### Finding the biaxial strain in the (0001) plane at which NbWTeS3 (P3m1) reached a chosen density

This search looked for the biaxial strain in the (0001) plane that gave NbWTeS3 (P3m1) a density of 7.316 g/cm³, within 0.020 g/cm³. The density was calculated with PBE+D3(BJ), using VASP. The only settings at which runs could be carried out were -3, -2, -1 and 0 %.

The first run, at 0 %, gave 7.219 g/cm³. At this point the value was too low. From physics, stretching a crystal usually lowers its density. Following this, -1 % was run next and gave 7.323 g/cm³. The result was within the tolerance, and the search ended here after two runs.